**Which of the phosphorus-doped crystals has the wanted substitution energy**

Question: which of the 14 phosphorus-doped crystals reaches a substitution energy of 9.6 eV, within 0.4 eV? It is answered by calculating one candidate at a time with PBE in the unnamed code.

From earlier calculations, the candidates have the changes in volume per atom shown in the table.

| candidate | crystal structure | defect | change in volume (%) |
|---|---|---|---|
| Cd3As2 | P4_2/nmc | P-doped, cell of 40 atoms | −0.554 |
| HfSiO4 | I4_1/amd | P-doped, cell of 36 atoms | 4.327 |
| Zr3CN2 | C2/m | P-doped, cell of 24 atoms | 3.490 |
| CdCu2SnS4 | I-42m | P-doped, cell of 32 atoms | −0.003 |
| CoPdO2 | R-3m | P-doped, cell of 28 atoms | 3.678 |
| Hf2W2C3 | R-3m | P-doped, cell of 28 atoms | 3.167 |
| Si5C | C2/m | P-doped, cell of 36 atoms | 3.009 |
| SrAg4PbO4 | C2 | P-doped, cell of 30 atoms | 4.769 |
| Zn3Cd3Se2S4 | P3m1 | P-doped, cell of 36 atoms | 0.033 |
| Al4Ga4Sb5As3 | Cm | P-doped, cell of 32 atoms | −2.413 |
| NbN | WC type | P-doped, −0.5% biaxial strain in the (0001) plane, cell of 54 atoms | 0.806 |
| ScAlGa4N6 | Cm | P-doped, cell of 36 atoms | 3.536 |
| Al2O3 | R-3c | P-doped, cell of 40 atoms | 5.013 |
| NbSiC2 | P3m1 | P-doped, cell of 32 atoms | 3.081 |

To choose the next candidate, use the trend seen earlier for phosphorus-doped crystals: those with a larger change in volume per atom mostly have a higher substitution energy. The first candidate is P-doped Si5C, with a substitution energy of −1.2 eV. The result lies below the target, so P-doped SrAg4PbO4, whose change in volume per atom is larger at 4.769 %, is tried. It gives 2.5 eV. Since the value is too low, the search moves to a larger change in volume per atom. The choice is P-doped Al2O3 (5.013 %), which gives 9.8 eV. That matches the target of 9.6 eV, and the search stops after three runs.